At which share of Pt replaced by Zr does PtSe2 (single layer) have a mean nearest-neighbour distance of 2.5690 Å, within 0.0060 Å? To find out, we run GFN1-xTB calculations in tblite at several settings. Calculations are available only at 0, 25, 50, 75 and 100 %, so the answer has to be chosen from among these settings.

The search opens with a run at 50 %, which gives 2.6129 Å. This is too high, and with a single run it is not clear which way to go, so a second run is made at 100 %. It gives 2.6653 Å.

A straight line through the last two runs reaches the target at about 8 %. The nearest available setting is 0 %, which gives 2.5384 Å. The linear estimate from the last two runs is about 24 %, so the next run is at the nearest available setting, 25 %. It gives 2.5678 Å. Since this lies within the tolerance of the target value, we stop here, having made four runs in total.

Each run mentioned above appears once in the table that follows, in the order it was done.

| share replaced (%) | mean nearest-neighbour distance (Å) |
|---|---|
| 50 | 2.6129 |
| 100 | 2.6653 |
| 0 | 2.5384 |
| 25 | 2.5678 |